# Target longitudinal speed of sound within crystals that contain germanium

Among 15 crystals that contain germanium, one with a longitudinal speed of sound of 5.3 km/s, within 0.2 km/s, is sought. Each candidate gets its own MACE-MPA-0 calculation in MACE.

Each candidate and its mean nearest-neighbour distance, computed earlier:

| candidate | structure | mean nearest-neighbour distance (Å) |
|---|---|---|
| Al2SiGeO7 | Cm | 1.715 |
| SiGe2SnO8 | Pmmm | 1.887 |
| Si5Ge4Sn3 | P31m | 2.478 |
| Ge7Sn | P-43m | 2.507 |
| Zr3GeO8 | Cmmm | 2.013 |
| Co6Ni2SiGe3 | Pm | 2.351 |
| Zr2Si3GeN8 | Pm | 1.811 |
| Pd6SiGe2 | P-62m | 2.520 |
| Ge5Se3S2 | C2/m | 2.756 |
| Si3GeSnC5 | C222_1 | 1.946 |
| Ge3TeSeS | Cm | 2.578 |
| ZnFe6Ge | P2/m | 2.486 |
| GeTeO4 | Cmmm | 1.974 |
| CoPdGe | P3m1 | 2.475 |
| Si7Ge8Sn | Cm | 2.423 |

For crystals that contain germanium, earlier calculations found a lower longitudinal speed of sound mostly where the mean nearest-neighbour distance is larger. The next candidate is picked on that basis.

Starting with GeTeO4: 6.4 km/s. That is too high, so the next candidate should have a larger mean nearest-neighbour distance: Zr3GeO8, with 2.013 Å, which gives 7.4 km/s. Contrary to the rule of thumb, Zr3GeO8 moved away from the target, so the mean nearest-neighbour distance is not all that matters. The search continues. Since the value is too high, Si7Ge8Sn is tried next for its larger mean nearest-neighbour distance of 2.423 Å. It gives 5.4 km/s. Close enough to 5.3 km/s, so this crystal is the one looked for.